The aim was to find the strain along [11-20] under uniaxial stress for which the uniaxial stress of Ti (hcp) equals 0.81 GPa to within 0.20 GPa. To this end, GFN1-xTB calculations were run with tblite 0.8.0. Calculations can be performed only at the following settings: -1, -0.5, +0.5 and +1 %.

Initially, -0.5 % was used, and -0.87 GPa was obtained. A value that is too low has been obtained up to this point. Since more stretching needs more tensile stress, the setting +0.5 % is selected next, and the result is 0.82 GPa. This lies within the tolerance, and the search is ended.